## Finding the share of Sn replaced by C that gives Sn (diamond) a chosen mean nearest-neighbour distance

The question is which share of Sn replaced by C brings the mean nearest-neighbour distance of Sn (diamond) to 2.8631 Å, within 0.0600 Å. Calculations with r2SCAN in VASP answer it. The set of possible settings is limited to 0, 12.5, 50, 87.5 and 100 %.

Run one is at 12.5 %. It gives 2.5066 Å. The value falls short of the target. One run cannot show which way to go. A second run at 0 % gives 2.8428 Å. This is close enough to 2.8631 Å. The search is complete.